The target was a density of 4.957 g/cm³, within 0.010 g/cm³, for Ga2In2Se3S (P3m1), to be reached by choosing the biaxial strain in the (0001) plane. The calculations were done with PBE+D3(BJ) in the unnamed code. No runs were possible at settings other than 0, +1.5, +3 and +4.5 %.

The starting point was 0 %, where the value came out as 5.055 g/cm³. The last value was too high. The next setting, +3 %, was taken from the side indicated by the fact that stretching a crystal usually lowers its density, and the run gave 4.863 g/cm³. A straight line through the last two runs reached the target at about +1.5 %. The nearest available setting was +1.5 %, which gave 4.957 g/cm³. This met the target within the tolerance. In all, three runs were made.

All runs described above are listed below in the order in which they were carried out.

| strain (%) | density (g/cm³) |
|---|---|
| 0 | 5.055 |
| 3 | 4.863 |
| 1.5 | 4.957 |